### Finding the share of P replaced by As that gives CdSnP2 (I-42d) the lattice parameter a I want

The question is at which share of P replaced by As the lattice parameter a of CdSnP2 (I-42d) reaches 5.9434 Å, within 0.0100 Å, and PBEsol calculations in VASP 6.6.1 are used to find it. Keep in mind that the available settings are limited to 0, 25, 50, 75 and 100 %.

Starting at 0 %, the calculation yields 5.8908 Å. The first run used the setting at the very end of the range, and its result was too low, so the search continued with the settings on the only side left, beginning with 25 %. It gave 5.9431 Å. That meets the target within the tolerance, so we can stop here.